Adjusting the Fermi velocity of HfW (CsCl type) by biaxial strain in the (110) plane

For HfW (CsCl type), the task is to locate the biaxial strain in the (110) plane that gives a Fermi velocity of 5.07 ×10⁵ m/s, with a tolerance of 0.01 ×10⁵ m/s. The runs are done with LDA (VWN) in FLEUR. These calculations start from structures relaxed with PBEsol, not with the method used for the properties themselves. We cannot choose the setting freely, because runs are possible only at 0, +0.8, +1.6 and +2.4 %.

At 0 %, the starting point, the result is 5.13 ×10⁵ m/s.

Since the first run, made at the end of the range, gave a value that was too high, every setting that could lower it lies on the same side. We take +1.6 % next and find 4.98 ×10⁵ m/s.

A linear estimate based on the last two runs places the target at roughly +0.64 %. At +0.8 %, the closest setting we can use, the result is 5.07 ×10⁵ m/s.

With this value inside the tolerance, the search is complete after three runs.